**Density of Rb2PdC2 (P-3m1) as a function of biaxial strain in the (0001) plane**

The target is a density of 3.768 g/cm³ for Rb2PdC2 (P-3m1), within 0.010 g/cm³. The setting to vary is the biaxial strain in the (0001) plane. Each run uses PBE in VASP. Runs are possible only at -1.5, -0.75, 0, +0.75 and +1.5 %.

First run: +1.5 %. Result: 3.554 g/cm³. At this point the value is too low. The next setting follows from a known fact: stretching a crystal usually lowers its density. So we take 0 %. This gives 3.657 g/cm³. A straight line through the last two runs reaches the target at about −1.62 %. The nearest available setting is −1.5 %. It gives 3.764 g/cm³. This is within the tolerance of the target value. We stop here after three runs.